This page records a search among 12 crystals that contain scandium for a mean nearest-neighbour distance of 2.1570 Å (tolerance 0.0200 Å). Calculations were done one by one with SevenNet-0 in SevenNet 0.13.0. The candidates, with their known mean atomic mass:

| candidate | structure | mean atomic mass (u) |
|---|---|---|
| LuSc3Al2Ga2O12 | R3 | 35 |
| ScGa2InO6 | P3m1 | 40 |
| Y2Sc2InN5 | I4/mmm | 45 |
| YScSi2O7 | C2 | 27 |
| Sc2AgGeN4 | P-6m2 | 41 |
| ScGaCu2O4 | P-3m1 | 38 |
| Sc3InN4 | P-43m | 38 |
| BaSc2HfO6 | P4/mmm | 50 |
| ScBiO3 | R3m | 60 |
| ScAl2InCd2O8 | Pm | 40 |
| ScAlB2N4 | Pm | 19 |
| ScZnInO4 | R3m | 41 |

I chose the next candidate using a trend from earlier results for crystals that contain scandium: where the mean atomic mass is higher, the mean nearest-neighbour distance is mostly larger as well.

I began with ScAlB2N4 and got 1.6533 Å. Below the target, so I went to a higher mean atomic mass. BaSc2HfO6 (50 u) gives 2.1510 Å. This is the crystal I was looking for, so the search ends here.